So here's the problem: for LiBiI4 (Imma), what biaxial strain in the (001) plane gives a strain normal to the plane of 0.7 %, to within 0.1 %? We'll work it out with PBE calculations in CP2K. Runs exist for -1, -0.5, +0.5 and +1 %. Those are the only settings we can pick from.

At +1 %, the first calculation comes out at -1.0 %. The current value is too low. It is known that a crystal that is stretched in a plane usually gets thinner across it. Following that, the next setting is -0.5 %, with a result of 0.5 %. We moved in the right direction but fell short, so the next run is further on, at -1 %, giving 1.0 %. Here we run out of settings. The target, 0.7 %, falls between the results for -1 % and -0.5 %, which sit next to each other in the list, yet both miss the tolerance. The nearest is -0.5 % with 0.5 %, and a linear estimate between them puts the target at roughly -0.70 %.